Finding the thickness of a film with (11-20) faces that gives Zn2Cd2SeS3 (R3m) the minimum direct gap I want

Which thickness of a film with (11-20) faces brings the minimum direct gap of Zn2Cd2SeS3 (R3m) to 2.133 eV, within 0.030 eV, can be answered with r2SCAN calculations in the unnamed plane-wave code, and that is what was done here. The choice is restricted to 4, 6, 8 and 10 Å, since those are the only settings at which runs can be made.

At 6 Å, the first result is 2.289 eV.

That is too high, and since a single run does not show which way to go, a second run was made at 10 Å, giving 2.129 eV. That meets the target within the tolerance, so we can stop here.